The aim is to find the strain along [1-100] under uniaxial stress that brings the band gap of AlGaIn2O6 (R3) to 1.988 eV, within a tolerance of 0.004 eV. The calculations are carried out with PBE in Quantum ESPRESSO. The accessible settings are limited to -2.4, -1.2, 0, +1.2 and +2.4 %, and the answer is therefore confined to these values.

The series began at +2.4 %, with a result of 1.853 eV. Because the first run was made at the extreme setting and its result was too low, the search can proceed in one direction only. The run at 0 % followed and gave 1.963 eV.

The direction was correct but the step too small. Continuing to -1.2 % gave 1.987 eV. This result falls within the accepted tolerance around the target of 1.988 eV. No further setting was tested.